We sought the share of C replaced by B at which the distance to the site's neighbours of K2PtC2 (P-3m1) reaches 1.4055 Å, within 0.0010 Å, using r2SCAN calculations in GPAW. Only the settings 0, 8.33, 16.67 and 25 % can be computed.

The first run, at 16.67 %, gave 1.4084 Å. The value was too high, but one run cannot show the direction. We therefore ran a second calculation at 25 % and obtained 1.4105 Å. A linear estimate from the last two runs places the target near 5.2 %. We used the nearest available setting, 8.33 %, and obtained 1.4012 Å. No available setting meets the tolerance. The results for 8.33 % and 16.67 %, two adjacent settings, lie on either side of 1.4055 Å. The better of these is 16.67 %, giving 1.4084 Å. Interpolating linearly between them, the target would be reached at about 13.3 %.